It is asked which of 12 crystals that contain molybdenum has a density of 4.135 g/cm³, within 0.300 g/cm³. The density is calculated with PBE in the unnamed plane-wave code for one candidate at a time. Values of the mean atomic mass, known beforehand for every candidate, are collected in the following table.

```
candidate	mean atomic mass (u)
MoC2 (P6_222)	40.0
Ti2NbRu4Mo (Pmmm)	86.1
Mo3Ge (Pm-3n)	90.1
Al2Fe3Mo3C2 (P-4m2)	53.3
WMoN (Imma)	97.9
MoSiC2 (R3m)	37.0
TaMoC2 (P4/mmm)	75.2
WMoSi2Ge2 (Amm2)	80.2
MoO3 (ReO3 type)	36.0
TiMo2N3 (P-6m2)	47.0
Nb3Mo2N5 (C2/m)	54.1
Zr3Mo3Bi2 (R32)	122.4
```

Earlier results for crystals that contain molybdenum show that those with a higher mean atomic mass mostly have a higher density. This is used to guide the choice of candidates.

The first candidate is Mo3Ge, for which a density of 9.828 g/cm³ is obtained.

Since the value exceeds the target, a candidate with a lower mean atomic mass is chosen, namely MoO3 (36.0 u). The calculation yields 4.297 g/cm³.

With 4.297 g/cm³, MoO3 meets the target of 4.135 g/cm³, after two runs.